Question: at which pressure does the lattice parameter a of NiPtSiGe (Pm) reach 5.4415 Å, within 0.0030 Å? We answer this with PBEsol calculations in CP2K. Only the settings 0, 2.5, 5 and 7.5 GPa are available for runs.

At 0 GPa, the first calculation gives 5.4882 Å.

The last result is too high. The relevant physics is that pressure usually shortens the lattice parameters. 5 GPa lies on the side this suggests. Its result is 5.4412 Å.

That is within the tolerance of the target. The search ends here.

If exactly 5.4415 Å is needed, interpolation points to about 4.97 GPa.